**Finding a crystal with a given ionisation energy among films that contain silicon**

Which of 11 films that contain silicon has an ionisation energy of 7.26 eV, within 0.10 eV? To answer this, optB88-vdW calculations are run in SIESTA on one candidate after another. The crystal structures used here had been relaxed beforehand with PBEsol.

Earlier calculations give the band gap for each candidate, as shown in the following table.

<table>
<tr><th>candidate</th><th>crystal structure</th><th>film</th><th>band gap (eV)</th></tr>
<tr><td>ZrSiC2(11-20)</td><td>R3m</td><td>6.6 Å</td><td>0.704</td></tr>
<tr><td>Mg2SiSnN4(100)</td><td>I-4</td><td>4.7 Å</td><td>0.876</td></tr>
<tr><td>Si2GeN4(010)</td><td>P2_1/m</td><td>5.9 Å</td><td>1.554</td></tr>
<tr><td>TiPdSi2(010)</td><td>Pmc2_1</td><td>4.8 Å</td><td>0.198</td></tr>
<tr><td>SiO2(110)</td><td>–</td><td>9 Å, O at the surface</td><td>3.562</td></tr>
<tr><td>ZnSiN2(11-20)</td><td>R3m</td><td>7.6 Å</td><td>1.334</td></tr>
<tr><td>LaNbSi2O8(100)</td><td>I-4m2</td><td>6.9 Å</td><td>2.523</td></tr>
<tr><td>Si3N4(0001)</td><td>P6_3/m</td><td>5.8 Å</td><td>2.296</td></tr>
<tr><td>Si2GeC(11-20)</td><td>P3m1</td><td>7.0 Å</td><td>0.338</td></tr>
<tr><td>Si2Ge2SnC(100)</td><td>Imm2</td><td>3.6 Å</td><td>0.913</td></tr>
<tr><td>SiGeO4(010)</td><td>Cmmm</td><td>6.1 Å</td><td>2.414</td></tr>
</table>

The choice was guided by a trend seen in earlier results for films that contain silicon, namely that a larger band gap mostly comes with a higher ionisation energy. As a starting point, Si3N4(0001) is calculated, giving an ionisation energy of 6.30 eV. As this is below the target, the next candidate is LaNbSi2O8(100), whose band gap of 2.523 eV is larger. Its calculation yields 7.33 eV. This value meets the target within the tolerance, so this crystal is the one being looked for.